The transverse strain of WMo3N4 (C2/m) is to be brought to -0.249 %, within 0.050 %, by choice of the strain along [001] under uniaxial stress. Runs at several settings are calculated with r2SCAN in VASP. Runs may be carried out at -2, -1, +1 and +2 %, and at no other settings.

The search is started at -2 %, where 0.489 % results. Because a crystal that is stretched in one direction usually shrinks across it, a value that is too high indicates on which side the next setting should lie. The setting +1 % was taken and yielded -0.229 %. This result is accepted, as it falls within the tolerance of the target. The search required two runs.